Question: which of 10 crystals of space group R-3m has a Fermi velocity of 6.2 ×10⁵ m/s, within 0.3 ×10⁵ m/s? The Fermi velocity is calculated with PBE in VASP 6.6.1, one candidate at a time.

From earlier calculations, the candidates have the following values of volume per atom.

```
candidate	volume per atom (Å³)
Ti2Ge	18.30
Ga2TeN	17.71
In	27.95
ZrWC2	11.56
Ti2Si	17.47
NbCu	15.50
Ti2C	13.25
CrMoC2	9.61
Hg2TeSe	26.73
MgCd3	22.57
```

For crystals of space group R-3m, volume per atom and Fermi velocity mostly rise together: a larger volume per atom, a higher Fermi velocity. This guides which candidate comes next.

Starting with NbCu gives a Fermi velocity of 5.3 ×10⁵ m/s. That is too low. So the next candidate has a larger volume per atom: Ti2Si, with 17.47 Å³. It gives 2.1 ×10⁵ m/s. The rule of thumb fails for Ti2Si. Its result lies further from the target. Other things than the volume per atom matter too. Search continues. A larger volume per atom is needed, and Hg2TeSe (26.73 Å³) is calculated next, returning 6.1 ×10⁵ m/s. That matches 6.2 ×10⁵ m/s. Search done after three runs.